## Selecting one of the crystals of space group I2_12_12_1 by its band gap

One at a time, candidates from 8 crystals of space group I2_12_12_1 are calculated with mBEEF in VASP, until one shows a band gap of 1.73 eV within 0.05 eV. For each candidate, the volume per atom is already known from earlier calculations:

```
candidate  volume per atom (Å³)
CdSiAsP                  22.503
ZnGeSbP                  24.026
MgSiSbAs                 26.503
LiGaSeS                  21.601
ZnSiAsP                  20.122
CdSiSbAs                 26.913
MgSiAsP                  21.909
CaSiAsP                  23.192
```

In earlier results for crystals of space group I2_12_12_1, volume per atom and band gap have mostly moved in opposite directions, a larger volume per atom going with a smaller band gap. This helps decide which candidate to try.

The first candidate is MgSiAsP, with a band gap of 1.86 eV. To bring the value down, a crystal with a larger volume per atom is chosen: CdSiAsP, at 22.503 Å³. It gives 1.75 eV. This crystal is the one that was looked for, so the search ends after two runs.